Finding a wanted maximum gap near the Fermi level among iodine-doped crystals

The task is to find, among 11 iodine-doped crystals, a crystal whose maximum gap near the Fermi level is 0.744 eV to within 0.030 eV. I run r2SCAN+D3(BJ) calculations in VASP for one candidate after another. I start from the change in volume per atom of each candidate, known from earlier calculations:

| candidate | crystal structure | defect | change in volume (%) |
|---|---|---|---|
| PtSnSe2S2 | Pm | I-doped, cell of 24 atoms | 2.5 |
| Sn4Se7S | Pm | I-doped, cell of 24 atoms | 3.2 |
| WMoSe4 | Pmma | I-doped, cell of 24 atoms | 1.7 |
| InSbTe2Se | R3m | I-doped, cell of 35 atoms | 0.8 |
| Sb2S3 | Pnma | I-doped, cell of 40 atoms | 2.6 |
| Mo2TeSeS2 | P3m1 | I-doped, cell of 24 atoms | -0.1 |
| HfSnSe2S2 | P3m1 | I-doped, cell of 24 atoms | 3.0 |
| ZrHf2SeS5 | P3m1 | I-doped, cell of 36 atoms | 0.9 |
| Mo4Se7S | R3m | I-doped, cell of 24 atoms | 2.3 |
| Sb2Te3 | R-3m | I-doped, cell of 35 atoms | 0.5 |
| GaS | P6_3/mmc | I-doped, cell of 32 atoms | 2.7 |

Within iodine-doped crystals, the earlier data show that a larger change in volume per atom usually means a larger maximum gap near the Fermi level. This guides which crystal I look at next. First I calculate I-doped ZrHf2SeS5, which gives 1.012 eV. The result lies above the target. Next I take I-doped Mo2TeSeS2, with a smaller change in volume per atom of -0.1 %, and obtain 0.237 eV. From the last two results, a straight line suggests a change in volume per atom near 0.6 %. I take I-doped Sb2Te3, the nearest of those left at 0.5 %, and obtain 0.373 eV. To bring the value up, I go to a crystal with a larger change in volume per atom: I-doped InSbTe2Se (0.8 %). It gives 0.532 eV. Here the search comes to an end with no crystal found. Everything I have computed, read together with the rule I followed, points to a change in volume per atom between 0.8 % and 0.9 %. None of the candidates I have left untried lies there. The closest value came from I-doped InSbTe2Se, with 0.532 eV.